At which biaxial strain in the (0001) plane does the density of Zn6CdTe4Se3 (R3m) come to 5.456 g/cm³, within 0.010 g/cm³? This is determined here by calculations with r2SCAN, carried out in VASP. Runs can be performed at 0, +1, +2 and +3 %, and at no settings in between.

At 0 %, the first calculation gives a value of 5.529 g/cm³. At this point the result is too high. It is known that stretching a crystal usually lowers its density. This points the search toward +1 %, where the value is 5.453 g/cm³. Since this falls within the tolerance, the search is finished.